Finding a given elastic constant C44 among crystals that contain lanthanum

The elastic constant C44 of 9 crystals that contain lanthanum is calculated one by one with r2SCAN (unnamed code) until one reaches 117 GPa within 3 GPa.

Candidates with their formation energy, as calculated before:

| candidate | formation energy (eV/atom) |
|---|---|
| LaGa3Rh (I4mm) | -0.7715 |
| La3YN (Pm-3m) | -0.5635 |
| La3In (Cu3Au type) | -0.3884 |
| LaRuC (P4/nmm) | -0.1060 |
| KLaTi2O6 (Fm-3m) | -3.3031 |
| Ca3La3CdPb (R-3m) | -0.2747 |
| LaIrGe (I4_1md) | -0.9369 |
| LaSc2S4Br (P4/mmm) | -2.1561 |
| La2MnNiO6 (R-3) | -2.8432 |

Among crystals that contain lanthanum, those with a higher formation energy have mostly had a lower elastic constant C44 in earlier results, so the search uses formation energy as a guide.

Run 1, LaRuC: elastic constant C44 12 GPa. Below target, so lower formation energy next: La2MnNiO6, formation energy -2.8432 eV/atom, gives 84 GPa. This is too low, so the next candidate has a lower formation energy: KLaTi2O6, with -3.3031 eV/atom. It gives 116 GPa. That meets the target of 117 GPa, so this crystal is the one looked for. Stopped after three runs.